Which of 11 films with (100) faces had a minimum direct gap of 5.59 eV, within 0.20 eV? To find out, we calculated the minimum direct gap of one candidate at a time, using r2SCAN in the unnamed plane-wave code.

For each candidate, the mean nearest-neighbour distance was available from earlier calculations, and we gathered these values into the table below.

```
candidate        crystal structure    film  mean nearest-neighbour distance (Å)
SiGeO4(100)                   P2_1  13.0 Å                               1.6254
CO2(100)                  P4_12_12   4.0 Å                               1.2360
AlGa2In3P6(100)                 C2   6.0 Å                               2.3868
Al2GaInN4(100)                 I-4   6.8 Å                               1.8602
HgSO4(100)                  Pmn2_1  13.1 Å                               1.6098
Cu2GeS3(100)                  Imm2   9.4 Å                               2.2224
GeSn2C(100)                 Pmn2_1   3.9 Å                               2.2163
GaInAg2Se4(100)                I-4   9.0 Å                               2.4466
HfO2(100)                   P2_1/c   5.0 Å                               1.9891
SiO2(100)                   rutile  12.7 Å                               1.7370
LaCoSi(100)                 P4/nmm   4.0 Å                               2.2562
```

We used a trend seen in earlier results for films with (100) faces: those with a larger mean nearest-neighbour distance mostly had a smaller minimum direct gap. This guided which candidate we picked.

1. We started with Al2GaInN4(100). Its minimum direct gap was 0.69 eV.
2. The last value was too low, so we looked for a smaller mean nearest-neighbour distance. With 1.2360 Å, CO2(100) fit, and it gave 5.43 eV.

That was close enough: CO2(100) gave 5.43 eV. We needed two runs to find it.